Screening crystals that contain aluminium for a given Grüneisen parameter

Candidates: 13 crystals that contain aluminium. Wanted: a Grüneisen parameter of 1.370, allowing 0.060. Each is calculated in turn with PET-OMAD-S in UPET. From previous calculations, the bulk modulus of each candidate is as follows.

```
candidate   structure  bulk modulus (GPa)
Sc2AlN3         P-3m1                 221
GaAl3As4        P-4m2                  66
AlGaAg2Te4        I-4                  47
Al3Pt           P-6m2                 105
CaAl2Si2        P-3m1                  59
ZnAlRh2        P4/mmm                 191
Al3Ag           P-6m2                  92
AlIn2Sb3         P3m1                  46
InAlN2           R-3m                 200
Al4RuOs          Cmmm                 175
Al2Se3           R-3c                  80
Ti2AlB6          R-3m                 228
AlIn3As4        P-43m                  57
```

Earlier results for crystals that contain aluminium show that those with a higher bulk modulus mostly have a larger Grüneisen parameter. Used this to choose the next candidate. For CaAl2Si2, taken first, the calculated Grüneisen parameter is 0.767. That is below the target. Moved to a higher bulk modulus with Al3Pt, at 105 GPa. Result: 1.717. From a linear estimate the target should lie at a bulk modulus of about 88 GPa. The nearest candidate still untried is Al3Ag, at 92 GPa, which gives 1.949. This went the wrong way. Al3Ag does not follow the rule, so there is more to it than the bulk modulus. Search continues. Since the last result is too high, tried GaAl3As4 (a lower bulk modulus, 66 GPa) and got 0.550. A straight line through the last two results puts the target at a bulk modulus of about 81 GPa. Nearest of those left is Al2Se3, at 80 GPa, and it gives 1.338. Match found: this is the crystal that was looked for. Search closed.